Screening crystals of space group Cm for a specified maximum zone-centre phonon frequency without LO shift

The search covers 15 crystals of space group Cm, of which one with a maximum zone-centre phonon frequency without LO shift of 586.3 cm⁻¹, to within 20.0 cm⁻¹, is required. Each candidate is calculated individually with PET-OMAD-S in UPET 0.3.1. Earlier calculations provide the bulk modulus for every candidate, as given in the following table.

\begin{tabular}{lr}
\hline
candidate & bulk modulus (GPa) \\
\hline
AlGa5As6 & 66.30 \\
In4SbAs2P & 51.60 \\
In6AsP5 & 63.04 \\
CdPb4Te2Se3 & 48.72 \\
HfTiCN & 244.72 \\
Sc4AlInSb6 & 44.74 \\
Sc2AsN & 91.62 \\
Cu2HgSnTeSeS2 & 60.87 \\
GaInS3 & 57.89 \\
Al4SbAsP2 & 68.91 \\
Al2GaIn2Sb5 & 45.71 \\
Al6AsP5 & 79.92 \\
Al6As5P & 69.85 \\
SiSnC & 104.55 \\
VGaC2 & 169.64 \\
\hline
\end{tabular}

Previous results for crystals of space group Cm indicate that the maximum zone-centre phonon frequency without LO shift is mostly higher where the bulk modulus is higher. This relation informs the selection.

For Al6As5P, the first candidate, the calculation yields 402.2 cm⁻¹.

Since the value falls short of the target, the next candidate should have a higher bulk modulus. The choice falls on SiSnC (104.55 GPa), which gives 978.1 cm⁻¹.

A linear estimate from the last two results suggests a bulk modulus of roughly 80.94 GPa. Among the candidates left, Al6AsP5 (79.92 GPa) is nearest, and its calculation yields 437.7 cm⁻¹.

A straight line through the last two results places the target at a bulk modulus of about 86.69 GPa. Of the remaining candidates, Sc2AsN comes closest, with 91.62 GPa, and gives 584.0 cm⁻¹.

This crystal is therefore the one sought, and the search ends.